We seek a crystal among 11 crystals of space group P4/mmm with a volume per atom of 10.42 Å³, within 0.10 Å³. The volume per atom is computed for one candidate at a time. The calculations use r2SCAN+rVV10 in the unnamed plane-wave code.

The following table shows the mean atomic mass for each candidate. These values are known in advance.

```
candidate	mean atomic mass (u)
TaCo2Ru	100.0
BaHfAl2O6	46.6
MgHfAl2O6	35.3
NiPt	126.9
CaHfAl2O6	36.9
IrW	188.0
HfAl2PbO6	53.6
InNiCu2	75.2
Sr2HfTiO6	49.8
SrHfAl2O6	41.6
TaAlC2	58.0
```

We limit the rule to crystals of space group P4/mmm. For these, earlier results show that a higher mean atomic mass mostly means a larger volume per atom. The next candidate is chosen accordingly. The search begins with IrW. It gives 14.77 Å³. Too high. The next candidate needs a lower mean atomic mass. We take InNiCu2, at 75.2 u. The result is 13.17 Å³. The value is too high. We choose MgHfAl2O6, whose mean atomic mass is lower, at 35.3 u. It returns 9.39 Å³. The last two results define a straight line. It reaches the target at a mean atomic mass of roughly 46.2 u. The nearest candidate left is BaHfAl2O6, at 46.6 u, which gives 10.34 Å³. This matches the target of 10.42 Å³. The crystal sought is found after four runs.